At which strain along [1-100] under uniaxial stress does the volume per atom of ZnCdTeSe (P3m1) reach 28.31 Å³, within 0.03 Å³? Answered by PET-MAD-S 1.6 calculations in UPET. Runs are possible only at -4.5, -3, -1.5 and 0 %.

Run 1, at 0 %, gives 28.68 Å³. Stretching a crystal usually gives it more volume. With the value too high, this points to -3 %, which gives 28.33 Å³. This lies within tolerance. No further runs are needed.